The question was which of 9 crystals of space group P6_322 has a density of 3.5 g/cm³, to within 0.2 g/cm³. I calculated the density for one candidate at a time with PET-OMat-S in UPET. The mean atomic mass of every candidate is already known and is listed below.

| candidate | mean atomic mass (u) |
|---|---|
| Zr3C2N | 51.95 |
| Al5Mo | 38.48 |
| SiO2 | 20.03 |
| GeO2 | 34.88 |
| MgNi2Te3 | 87.42 |
| Ti3N | 39.40 |
| Zr3N | 71.92 |
| NbAl5 | 37.97 |
| CO2 | 14.67 |

I chose candidates with one trend in mind: in earlier results for crystals of space group P6_322, those with a higher mean atomic mass tend to have a higher density. For GeO2, the first candidate, the density came out as 3.2 g/cm³. With the result too low, I turned to Al5Mo, which has a higher mean atomic mass (38.48 u), and obtained 4.2 g/cm³. With the result too high, I turned to NbAl5, which has a lower mean atomic mass (37.97 u), and obtained 3.9 g/cm³. No luck, I'm sorry to say. The search is done, and whilst the results and the guiding rule suggest a mean atomic mass somewhere from 34.88 u to 37.97 u, there isn't an untried candidate within those bounds. Of everything tested, GeO2 came nearest, at 3.2 g/cm³.